We look for the pressure that brings the maximum zone-centre phonon frequency without LO shift of AgI (wurtzite) to 137 cm⁻¹, with a tolerance of 3 cm⁻¹. Each run uses r2SCAN in VASP. Only the settings 0, 1, 2 and 4 GPa are available for runs.

At 2 GPa, the first calculation yields 132 cm⁻¹. This lies too low. To learn which way the value moves, a second run at 4 GPa follows, giving 146 cm⁻¹. The target of 137 cm⁻¹ lies between the results for 2 GPa and 4 GPa, which are neighbours among the available settings. Neither result falls within the tolerance, so the search ends without a match. The closest is 2 GPa with 132 cm⁻¹, and linear interpolation puts the target at about 2.7 GPa.